The aim is to find, among 12 crystals of space group C2/m that contain germanium, a crystal whose band gap equals 0.42 eV to within 0.09 eV. Candidates are evaluated successively by LDA calculations with GPAW. The candidates and their known mean atomic mass are listed as follows.

| candidate | mean atomic mass (u) |
|---|---|
| CoGe | 65.78 |
| Ge3SnO8 | 38.72 |
| Hf2SiGeO8 | 48.81 |
| TaMnGe4 | 87.73 |
| SiGe3 | 61.49 |
| Si3Ge | 39.22 |
| W3Si4Ge2 | 89.90 |
| CoGeTe2 | 96.69 |
| SiGe | 50.36 |
| Si3GeO8 | 23.74 |
| In2Ge2O7 | 44.26 |
| Zr2SiGeO8 | 34.26 |

For crystals of space group C2/m that contain germanium, prior data suggest that the mean atomic mass and the band gap move in opposite directions: a higher mean atomic mass mostly coincides with a smaller band gap. This relation is used to guide the search.

The search starts with TaMnGe4, which gives 0.00 eV. The value lies below the target. The next candidate, CoGe, has a lower mean atomic mass of 65.78 u and gives 0.00 eV. The result being too low, the search proceeds to SiGe3, whose mean atomic mass of 61.49 u is lower. It returns 0.28 eV. With the result too low, SiGe is selected for its lower mean atomic mass (50.36 u). Its calculated value is 0.41 eV. This identifies the crystal sought, and no further candidates need to be examined.